### Picking a crystal by its maximum zone-centre phonon frequency without LO shift among crystals that contain magnesium

Which of these 11 crystals that contain magnesium has a maximum zone-centre phonon frequency without LO shift of 272.3 cm⁻¹, within 20.0 cm⁻¹? We'll check them one by one, using PET-OMat-S in UPET 0.3.1.

We already know the bulk modulus of each candidate from earlier calculations. Here they are.

```
candidate     structure  bulk modulus (GPa)
LaMg          CsCl type                  32
LaMgBN           P4/nmm                  89
Mg2HgSe2S         I-4m2                  47
MgMnSeS            Pmm2                  51
Mg4SiSn3As8        P3m1                  43
MgCuP          P6_3/mmc                  88
Mg2AsBr             R3m                  21
Mg2Cd4Te3S3        P3m1                  42
CaMgTa2N4         I-4m2                 216
Mg2MnNi4RhC2     I4/mmm                 169
Na3YMgSe4         P-43m                  37
```

Earlier results on crystals that contain magnesium tell us something. Bulk moduli and maximum zone-centre phonon frequencies without LO shift mostly rise together there. A higher bulk modulus points to a higher maximum zone-centre phonon frequency without LO shift. That guides the search. First candidate: Mg2HgSe2S. Result: 302.3 cm⁻¹. Too high. So next we want a lower bulk modulus. That's Mg2Cd4Te3S3, at 42 GPa. It gives 292.7 cm⁻¹. That's above the target. We go for a lower bulk modulus: Na3YMgSe4, with 37 GPa. Result: 269.5 cm⁻¹. This crystal fits. The search ends here.